For V2Zn2O7 (C2/m), we searched for the strain along [100] under uniaxial stress at which the minimum direct gap equals 2.155 eV to within 0.010 eV, using PBEsol as implemented in Quantum ESPRESSO. The setting can take only the values -3.6, -2.4, -1.2 and 0 %, and no other values were available for the calculations.

At -1.2 %, the first calculation yields 2.111 eV. This falls short of the target. A second run, at -2.4 %, is needed to see which way the value moves, and it gives 2.045 eV.

A straight line through the last two runs reaches the target at about -0.4 %. The nearest available setting is 0 %, which gives 2.161 eV. This is within the tolerance, so the search is complete.

For reference, every run discussed so far is collected in the following table in the order it was made.

| strain (%) | minimum direct gap (eV) |
|---|---|
| -1.2 | 2.111 |
| -2.4 | 2.045 |
| 0 | 2.161 |